Goal: among 11 crystals of space group Pm that contain germanium, one with a mean nearest-neighbour distance of 2.423 Å, within 0.030 Å. I run MACE-MPA-0 in MACE on the candidates one after the other.

For each candidate I already have the mean atomic mass:

| candidate | mean atomic mass (u) |
|---|---|
| Si4Ge3Sn3PbC5 | 60 |
| HfTa3Si3Ge | 110 |
| Hf2TiGeO8 | 50 |
| Ni4Pt4Si5Ge3 | 86 |
| Si5Ge5Pb2 | 76 |
| NiPd3Si2Ge2 | 72 |
| Hf3Si2GeN8 | 55 |
| Ni8Si7Ge | 46 |
| Ba4Ge2TeSe4S3 | 88 |
| PdPtIr2Si2Ge2 | 111 |
| Co2Pd2Si3Ge | 61 |

Among crystals of space group Pm that contain germanium, a higher mean atomic mass has mostly gone with a larger mean nearest-neighbour distance in earlier results, so I let that guide the choice. The first candidate is Hf3Si2GeN8, and its mean nearest-neighbour distance comes out as 1.850 Å. That is too low, so next is a crystal with a higher mean atomic mass: HfTa3Si3Ge, at 110 u. It gives 2.538 Å. That is too high, so next is a crystal with a lower mean atomic mass: Ba4Ge2TeSe4S3, at 88 u. It gives 2.578 Å. Ba4Ge2TeSe4S3 went the wrong way, contrary to the rule of thumb. Clearly the mean atomic mass is not the only factor. To bring the value down I chose NiPd3Si2Ge2, whose mean atomic mass of 72 u is lower. Its result is 2.421 Å. Good enough: this crystal meets the target, and it took four runs.